## Finding a crystal with a set transverse speed of sound among crystals of four elements

This search runs through 9 crystals of four elements one by one. It stops at a transverse speed of sound of 3.3 km/s, within 0.1 km/s. All calculations use MACE-MPA-0 in MACE. Earlier calculations supply the volume per atom for each candidate. The table below gives them.

| candidate | structure | volume per atom (Å³) |
|---|---|---|
| SiGe2SnO8 | Imm2 | 9.962 |
| Cs2AuPI6 | P4/mmm | 40.165 |
| Ba3Sn2B6O16 | P-1 | 12.983 |
| Mn2FePd4Pt | Pmm2 | 14.880 |
| Ni7PtSi6Ge2 | Pm | 12.913 |
| ZrHfSiGe | Pmmm | 18.690 |
| MnFeNi5Pt | Imma | 11.998 |
| ZrHfNb2O8 | P2 | 12.515 |
| Ni6Cu2AuSn3 | P-3m1 | 13.858 |

Among crystals of four elements, a larger volume per atom mostly goes with a lower transverse speed of sound. Earlier results show this. The choice of candidate follows it. The opening candidate, Ni6Cu2AuSn3, yields 1.6 km/s. The result is too low. Next is SiGe2SnO8, with a smaller volume per atom (9.962 Å³). It gives 4.6 km/s. Linear estimate for the volume per atom: about 11.650 Å³. Nearest remaining candidate: MnFeNi5Pt, at 11.998 Å³. Result: 3.1 km/s. The target of 3.3 km/s was not reached. The results point to a volume per atom between 9.962 Å³ and 11.998 Å³ for the wanted crystal. This follows from the rule that guided the search. No untried candidate has a volume per atom in that window. The best result was 3.1 km/s, for MnFeNi5Pt.